For Mg4SiGeO8 (P3m1), we look for the biaxial strain in the (0001) plane that brings the minimum direct gap to 3.766 eV, allowing a deviation of 0.020 eV, and we do so by running PBE calculations in VASP 6.6.1. In answering this, we are restricted to the settings at which a run can be made, namely -1.5, 0, +1.5 and +3 %.

Our first run is made at +3 % and returns 3.623 eV. The first run was made at one end of the range of settings, and its value came out too low. Only settings on one side of it are left to try, so we turn next to 0 %, which gives 3.807 eV. The target now lies between the results at 0 % and +3 %, so we try +1.5 %, which lies between them. It gives 3.722 eV. No available setting meets the target of 3.766 eV. It lies between the results for 0 % and +1.5 %, which are neighbours, but both miss the tolerance. Of these, 0 % comes closest with 3.807 eV, and linear interpolation places the target at about +0.7 %.